Target minimum direct gap in crystals of space group Pm that contain phosphorus: a candidate search

The question is which of 9 crystals of space group Pm that contain phosphorus has a minimum direct gap of 0.21 eV, within 0.05 eV. The minimum direct gap is calculated for one candidate at a time with r2SCAN in GPAW. From earlier calculations, mean nearest-neighbour distance is available for every candidate and is given in the table below.

```
candidate   mean nearest-neighbour distance (Å)
In6As5P                                  2.6116
Al4AsP3                                  2.3821
B2AsP                                    1.9927
Ga2In2AsP3                               2.4365
Al2Ga2AsP3                               2.3805
Ga4Sb2AsP                                2.4647
In4AsP3                                  2.5628
Al4Sb2AsP                                2.4770
Al6As5P                                  2.4311
```

For crystals of space group Pm that contain phosphorus, earlier results show that a larger mean nearest-neighbour distance mostly goes with a smaller minimum direct gap. This was used to guide the choice.

A first calculation for Al2Ga2AsP3 yields 1.77 eV. The value is too high. A candidate with a larger mean nearest-neighbour distance, In4AsP3 at 2.5628 Å, was calculated next and yields 0.81 eV. As the result is above the target, In6As5P was chosen next for its larger mean nearest-neighbour distance (2.6116 Å). This gives 0.23 eV. The search therefore stops here, since this is the crystal that was sought.